Al2AsP (Pmn2_1): the share of Al replaced by Ga that gives a Poisson's ratio of 0.2782 within 0.0010 is sought. Each run uses GFN1-xTB in tblite 0.8.0. We can compute at 0, 25, 50 and 75 %, and at no setting in between.

Run 1: 0 %, result 0.2909.

Too high on the first run, which already used an extreme setting. The search can only continue on the opposite side. 50 % gives 0.2779.

Close enough to the target of 0.2782. Search finished.